The question here is at which biaxial strain in the (001) plane the volume per atom of MgS (rock salt) reaches 16.812 Å³, within 0.050 Å³, and calculations with PET-OMAD-S in UPET 0.3.1 are used to answer it. Runs are possible at no settings other than -2, -1, 0, +1 and +2 %, so the question can be answered only to within the spacing of this set.

The search opens with a run at 0 %, which gives 17.352 Å³. It is known that stretching a crystal usually gives it more volume. With the current value too high, this fixes the side on which the search must continue, and the run with -2 % returned 16.840 Å³. That meets the target. The setting sought is -2 %, with a result of 16.840 Å³, found in two runs.